In this exercise, the formation energy of 11 crystals of four elements is calculated one at a time with PBEsol in SIESTA until one comes within 0.08 eV/atom of -1.64 eV/atom. From earlier calculations, the volume per atom is already known for each candidate:

```
candidate   structure  volume per atom (Å³)
Na2CaSiO4       I-42m                  12.6
NaSbTeSe         P2/m                  28.7
Hf2V2Si3Ge         Pm                  15.3
Ga4SbAs2P          Cm                  23.8
In4Te2SeS        Fmm2                  28.9
CoNi2PdSi8         Cm                  13.6
Y2ScGaN4         P2/m                  12.5
RbKW2O6         Fm-3m                  12.2
Ag6SbAsO8         P23                  14.7
BaNa2BrN       P4/mmm                  24.6
SrTiCu2Se4       Ama2                  23.4
```

Earlier results for crystals of four elements show that those with a larger volume per atom mostly have a higher formation energy, and this guides the choice.

The search begins with Ga4SbAs2P, whose formation energy is -0.26 eV/atom. That is too high, so the next candidate should have a smaller volume per atom: RbKW2O6, with 12.2 Å³. It gives -2.38 eV/atom. Next, a linear estimate from the last two results gives a volume per atom of about 16.2 Å³, so Hf2V2Si3Ge (15.3 Å³) is calculated. It gives -0.56 eV/atom. Taking a straight line through the last two points, the target falls at a volume per atom of about 13.5 Å³. Nearest among the rest is CoNi2PdSi8 at 13.6 Å³, giving -0.42 eV/atom. The result for CoNi2PdSi8 moved away from the target, against the rule of thumb, so volume per atom is not all that counts. The search goes on. With the value above the target, Y2ScGaN4 is chosen for its smaller volume per atom of 12.5 Å³. It yields -1.62 eV/atom. The search among the candidates therefore ends with this crystal, whose result lies within the tolerance.